### Ca6SiSnO2 (P4/mmm) and biaxial strain in the (110) plane: a step-by-step search for a wanted density

In this example we want to find the biaxial strain in the (110) plane at which the density of Ca6SiSnO2 (P4/mmm) comes to 3.25 g/cm³, within 0.01 g/cm³. We answer this with calculations using PBEsol+D3 in SIESTA. Only -2.4, -1.2, 0, +1.2 and +2.4 % are available as settings for the runs, and any answer must be chosen from among them.

At −1.2 %, the starting point of the search, the result is 3.44 g/cm³. Since the result so far is too high and since stretching a crystal usually lowers its density, the sensible next step is 0 %. Running it gives 3.37 g/cm³. A linear estimate from the last two runs points to roughly +2.1 %. The nearest setting we can use is +2.4 %, which gives 3.25 g/cm³. The result lies within the tolerance, which means the search is finished. Reaching 3.25 g/cm³ took three runs.